### A crystal with a chosen elastic constant C13 among crystals that contain scandium

We look for a crystal among 13 crystals that contain scandium with an elastic constant C13 of 27.0 GPa. A result within 3.0 GPa counts. Each candidate is calculated on its own with PBEsol in Quantum ESPRESSO.

Earlier calculations give the mean nearest-neighbour distance for each candidate. They are listed in the table below.

```
candidate            mean nearest-neighbour distance (Å)
ScAlN2 (P-4m2)                                     1.966
ScIn2N3 (P-3m1)                                    2.280
Mg4Sc (I4/m)                                       3.074
Y2ScAlO6 (R-3)                                     1.985
YSc2N3 (I4/mmm)                                    2.210
ScCu2Si2 (I4/mmm)                                  2.416
Sc2AlGaN4 (P3m1)                                   1.975
Sc3Al3Ga2Ni (P-62m)                                2.599
ScInN2 (I-42d)                                     2.106
Sc3GaN4 (I4/mmm)                                   2.195
ScAlGa2N4 (P-42m)                                  1.942
ScIn5N6 (P-4m2)                                    2.139
ScInN2 (P4/nmm)                                    2.227
```

Among crystals that contain scandium, a larger mean nearest-neighbour distance mostly goes with a lower elastic constant C13. This is known from earlier results. It guided my choice.

Our first candidate is ScInN2 (I-42d), with a calculated elastic constant C13 of 126.7 GPa. The result is above the target. The next candidate should have a larger mean nearest-neighbour distance. We choose Mg4Sc, at 3.074 Å. It gives 29.0 GPa. This is within the tolerance of the target. So this is the crystal we were looking for.